# Finding the share of Se replaced by S that gives Bi2Se3 (R-3m) a chosen volume per atom

We searched for the share of Se replaced by S that gave Bi2Se3 (R-3m) a volume per atom of 26.120 Å³, within 0.200 Å³. The calculations used vdW-DF-C09 in SIESTA 5.4.2. The answer had to come from runs at 0, 16.7, 50, 83.3 and 100 %. Those were the only settings allowed.

The search began at 16.7 %, which gave 28.399 Å³.

The value lay above the target. One run could not tell us which way to move. At 0 %, we got 28.917 Å³.

A straight line through the last two runs reached the target at about 90 %. The nearest available setting was 83.3 %. It gave 26.210 Å³.

The result was close enough to the target of 26.120 Å³. The search ended after three runs.

The runs were as follows, in order.

```
share replaced (%)  volume per atom (Å³)
16.7                              28.399
0                                 28.917
83.3                              26.210
```